Determination of the biaxial strain in the (100) plane that yields a target mean nearest-neighbour distance in AlCuGeSe4 (I-4)

At which biaxial strain in the (100) plane does the mean nearest-neighbour distance of AlCuGeSe4 (I-4) come to 2.3887 Å, within 0.0009 Å? This is determined from PET-MAD-S 1.6 calculations carried out in UPET 0.3.1. Only the settings -2, -1, 0, +1 and +2 % are accessible to the calculations.

Starting at 0 %, the calculation returns 2.3984 Å.

The current value is too high. It is known that stretching a crystal usually moves its atoms apart. The search therefore moves to -2 %, which yields 2.3888 Å.

Since this is within the tolerance, the search terminates here, having required two runs.